Calculations in Quantum ESPRESSO with PBEsol give the minimum direct gap of one candidate at a time. The search covers 10 crystals of space group Cmmm that contain oxygen. The target is 3.489 eV, within 0.100 eV. Each candidate has a known formation energy. These values come from earlier calculations and are listed below.

| candidate | formation energy (eV/atom) |
|---|---|
| ZrHf3O8 | -3.560 |
| Hf3TiO8 | -3.374 |
| Sr2Cl2O | -2.535 |
| NbAsO4 | -1.918 |
| Ba3Ti2SnO9 | -2.914 |
| ScTaO4 | -3.239 |
| La4NiO8 | -2.863 |
| NbSbO4 | -1.984 |
| TiSnO4 | -2.423 |
| HfSiGe2O8 | -2.379 |

Earlier results for crystals of space group Cmmm that contain oxygen show a trend. Those with a higher formation energy mostly have a smaller minimum direct gap. This guides the choice. The first candidate is NbSbO4. Its minimum direct gap comes out at 0.482 eV. This falls short. A lower formation energy should help, so ZrHf3O8 is tried. Its formation energy is -3.560 eV/atom, its result 3.473 eV. It meets the tolerance. This crystal is the answer, found after two runs.